This search looks for the strain along [100] under uniaxial stress at which the phonon-limited electron mobility at 300 K across the stress of SiO2 (rutile) equals 366 cm²/(V s), to within 1 cm²/(V s). All runs are done with PBEsol in Quantum ESPRESSO. The mobility also draws on other calculations: HSE06 bands from VASP, and GGA electron–phonon couplings from Quantum ESPRESSO. Only -1, 0, +1 and +2 % are possible as settings for the runs.

Starting at 0 %, the calculation gives 392 cm²/(V s).

The value is too high. With only one run the direction is unknown, so the next run is at −1 %. It gives 393 cm²/(V s).

The last step went the wrong way. The next run is on the other side, at +1 %, and gives 379 cm²/(V s).

A straight line through the last two runs reaches the target at about +2.9 %. The nearest available setting is +2 %, which gives 366 cm²/(V s).

This is within the tolerance, and the search ends after four runs.

Below is a summary of all the runs, kept in the order in which they were done.

| strain (%) | phonon-limited electron mobility at 300 K across the stress (cm²/(V s)) |
|---|---|
| 0 | 392 |
| −1 | 393 |
| 1 | 379 |
| 2 | 366 |